Aim: find the biaxial strain in the (11-20) plane at which AuSn (NiAs type) has an in-plane stress of −2.119 GPa, within 0.200 GPa. The runs use r2SCAN in the unnamed code. Only -1.6, -0.8, +0.8 and +1.6 % are on offer as run settings.

We begin at +1.6 %, which gives 1.466 GPa. −0.8 % was chosen next because more stretching needs more tensile stress and the last value was too high. It comes out at −1.049 GPa. A straight line through the last two runs reaches the target at about −1.82 %. The nearest setting available is −1.6 %, which gives −2.192 GPa. Inside the tolerance, so no further runs are needed. Three runs in all.